The question addressed is at which share of O replaced by N the lattice parameter a of AlGa3O6 (Cm) reaches 12.315 Å, within 0.030 Å. This is answered by PBEsol calculations in the unnamed code. Calculations can be carried out only at the following settings: 0, 4.17, 8.33 and 16.67 %.

A first run was made at 16.67 %, giving 12.396 Å. As the value from the first run, made at the edge of the available settings, was too high, only settings on one side are left to be considered. The run with 8.33 % gives 12.252 Å. With 8.33 %, the closest result of 12.252 Å is obtained, but it is not within the tolerance. The target of 12.315 Å is enclosed by the results for the neighbouring settings 8.33 % and 16.67 %. If a straight line is drawn between these two results, the target is reached at about 12.0 %.